**Setting the pressure to match a wanted lattice parameter a for AlGa2InSb2As2 (Cm)**

The question here is at which pressure the lattice parameter a of AlGa2InSb2As2 (Cm) reaches 14.24 Å, within 0.01 Å. We answer it with PBE calculations in CP2K. Calculations are possible at 0, 0.5, 1 and 2 GPa, and at no other settings.

Our first setting is 0 GPa, which gives 14.33 Å. So far the value is too high, and pressure usually shortens the lattice parameters. That points to 0.5 GPa as the next setting, and it gives 14.29 Å. From the last two runs, a linear estimate lands at about 1.12 GPa. The closest setting we have is 1 GPa. There the value is 14.24 Å. This is within the tolerance of the target, so the search stops here.

The table below lists every run described above, in the order they were carried out.

```
pressure (GPa)  a (Å)
0               14.33
0.5             14.29
1               14.24
```